# Target band gap within crystals that contain selenium

Target: a band gap of 3.1 eV, within 0.1 eV, among 13 crystals that contain selenium. Candidates are run one by one with r2SCAN in the unnamed code. Candidates and their formation energy, known from earlier calculations:

| candidate | structure | formation energy (eV/atom) |
|---|---|---|
| NaLiSe2 | P6_3/mmc | -0.967 |
| MgZnTeSe | Cc | -0.960 |
| PtSe2 | Pa-3 | -0.208 |
| PtPb3Te2Se2 | Pm | -0.418 |
| Zn4TeSe2S | I-42m | -0.793 |
| Na2LiTaSe3S | Cm | -1.198 |
| Be4Se3O | P-43m | -1.165 |
| SiSeS | P4/mbm | 0.319 |
| Zn3Hg3Se2S4 | P3m1 | -0.545 |
| Zn4TeSe3 | Pm-3m | -0.414 |
| Ga3CuP2Se2 | P-4m2 | -0.542 |
| Zn4CdSe2S3 | R3m | -0.887 |
| GaAg2BTe2Se2 | C2 | -0.205 |

Earlier results for crystals that contain selenium show that those with a higher formation energy mostly have a smaller band gap. This guides the choice here.

First: PtPb3Te2Se2, with a band gap of 0.2 eV. Below the target. A lower formation energy is tried with Na2LiTaSe3S (-1.198 eV/atom), which gives 3.1 eV. The match to 3.1 eV identifies this crystal as the one sought. Two runs were made in all.